Using PET-MAD-S 1.6 in UPET, the defect formation energy was calculated for one candidate at a time, to find which of 15 point defects in crystals that contain germanium reaches 2.741 eV, within 0.100 eV.

Previous calculations already provide the maximum shift of a host atom for all candidates. They are collected in the table.

| candidate | crystal structure | defect | max. shift of a host atom (Å) |
|---|---|---|---|
| GePb | zinc blende | Pb-on-Ge antisite, cell of 32 atoms | 0.2 |
| Si14GeSn | P-42m | Si vacancy (site 4 of 5), cell of 31 atoms | 1.2 |
| Si5Ge3 | R3m | Si-on-Ge antisite (site 3 of 3), cell of 32 atoms | 0.0 |
| BaAlGe | P-6m2 | Al vacancy, cell of 23 atoms | 0.1 |
| Si13Ge | Cm | Ge-on-Si antisite (site 4 of 13), cell of 42 atoms | 0.0 |
| Pd6Si2Ge | P-62m | Pd vacancy (11-fold site), cell of 26 atoms | 0.1 |
| Si2Ge9Sn | P3m1 | Ge-on-Si antisite (site 1 of 2), cell of 36 atoms | 0.1 |
| SiGe11 | Cm | Ge vacancy (site 7 of 11), cell of 23 atoms | 0.4 |
| Si2GeSnC2 | Cm | C vacancy (next to 3 Si and 1 Sn), cell of 35 atoms | 0.5 |
| Pd5GeSn | P4/mmm | Pd vacancy (11-fold site), cell of 27 atoms | 0.1 |
| GeSn4C3 | R3m | Sn-on-Ge antisite, cell of 32 atoms | 0.2 |
| Si4GeC2 | R3m | Si vacancy (site 7 of 8), cell of 41 atoms | 1.5 |
| Ti6SiGe2 | P-62m | Si vacancy, cell of 53 atoms | 0.3 |
| Cu2GeSe3 | Cc | Se vacancy (site 3 of 3), cell of 35 atoms | 0.6 |
| Si4GeC3 | P-43m | Si-on-Ge antisite, cell of 32 atoms | 0.0 |

The choice is guided by earlier results for point defects in crystals that contain germanium. In these, crystals with a larger maximum shift of a host atom mostly also have a higher defect formation energy.

First in line is the Ge-on-Si antisite in Si2Ge9Sn. Its defect formation energy is -0.067 eV. The value falls short, which points to a crystal with a larger maximum shift of a host atom. Next is the Si vacancy in Si14GeSn (1.2 Å), giving 2.575 eV. The result lies below the target. We therefore moved to a larger maximum shift of a host atom and tried the Si vacancy in Si4GeC2 (1.5 Å), which gives 2.817 eV. This crystal meets the target of 2.741 eV and is the one we wanted. The search took three runs.